We look for the biaxial strain in the (100) plane that brings the minimum direct gap of Si2GeN4 (Pm) to 3.499 eV (tolerance 0.006 eV), using PBEsol in VASP 6.6.1. The crystal structures come from an earlier relaxation with PBE. Runs are possible only at -2.4, -1.6, -0.8 and 0 %.

The first run, at −0.8 %, gives 3.437 eV.

The result falls short of the target. With one run the direction is unknown, so the next run uses 0 %, which gives 3.374 eV.

The linear estimate from the last two runs is about −1.59 %. We run at −1.6 %, the closest available setting, and get 3.479 eV.

The step moves toward the target but stops short, so we go further, to −2.4 %, and obtain 3.499 eV.

This meets the target of 3.499 eV within the tolerance, and the search stops.